# Selecting a crystal from crystals that contain magnesium by its maximum zone-centre phonon frequency without LO shift

Which of 12 crystals that contain magnesium has a maximum zone-centre phonon frequency without LO shift of 311.8 cm⁻¹, within 6.0 cm⁻¹? To answer this, the maximum zone-centre phonon frequency without LO shift was calculated one candidate at a time using PET-MAD-S 1.6 in UPET.

For each candidate, the mean atomic mass is already known, as shown in the table below.

| candidate | structure | mean atomic mass (u) |
|---|---|---|
| MgZnSe2 | P-4m2 | 62 |
| Mg3In | Cu3Au type | 47 |
| Cs2Mg2SbP | P4mm | 78 |
| MgRuP2 | R3m | 47 |
| Mg5Cd3S8 | Cmm2 | 45 |
| MgSnN2 | P3m1 | 43 |
| MgPb2SeS2 | P3m1 | 97 |
| MgHgTeSe | P3m1 | 108 |
| MgCdS2 | P4/mmm | 50 |
| Mg3Zn3Te5Se | P3m1 | 82 |
| Mg3Zn5Te8 | Pmm2 | 89 |
| Mg3Cd5SeS7 | R3m | 59 |

Previous results for crystals that contain magnesium reveal a tendency for a higher mean atomic mass to accompany a lower maximum zone-centre phonon frequency without LO shift, and the candidates were chosen with this in mind.

The first calculation was done for MgRuP2, and the result is 436.6 cm⁻¹. The value is above the target, so the search moves to a candidate with a higher mean atomic mass. This is Cs2Mg2SbP, whose mean atomic mass is 78 u, and it gives 290.7 cm⁻¹. Since the result is too low, I chose a crystal with a lower mean atomic mass next, namely MgZnSe2 (62 u), and it gives 308.6 cm⁻¹. This value is sufficiently close to the target, so this crystal is the one the search was aiming for.